### Search over pressure for a set volume per atom of SrZrTi2O6 (P4/mmm)

Aim: find the pressure at which SrZrTi2O6 (P4/mmm) has a volume per atom of 11.137 Å³ (tolerance 0.040 Å³). Method: r2SCAN, run in VASP. Possible settings for the runs: 0, 4, 8, 12 and 16 GPa only.

Starting at 0 GPa gives 11.575 Å³. The result is too high, and pressure lowers the volume per atom. Moved to 4 GPa accordingly, which gives 11.351 Å³.

Drawing a straight line through the last two points puts the target near 7.8 GPa. The closest setting on offer is 8 GPa. Result: 11.149 Å³. This is close enough to 11.137 Å³, so the search ends here, after three runs.

The table below gives every run, in the order carried out.

```
pressure (GPa)	volume per atom (Å³)
0	11.575
4	11.351
8	11.149
```